For Zn3SeS2 (P3m1), the volume per atom should come to 19.60 Å³, within 0.08 Å³. Calculations with PBEsol in GPAW determine the biaxial strain in the (0001) plane needed. Calculations are available only at the following settings: -4.5, -3, -1.5 and 0 %.

The search begins at 0 %, with a result of 20.20 Å³. So far the result is too high. It is known that stretching a crystal usually gives it more volume. The search therefore continues with -3 % and obtains 19.39 Å³. The runs at -3 % and 0 % lie on either side of the target. At -1.5 %, in between, we obtain 19.79 Å³. No setting meets the tolerance. The target of 19.60 Å³ lies between the results for the neighbouring settings -3 % and -1.5 %, but neither is close enough. The nearer one is -1.5 %, with 19.79 Å³. A straight line between the two results reaches the target at about -2.2 %.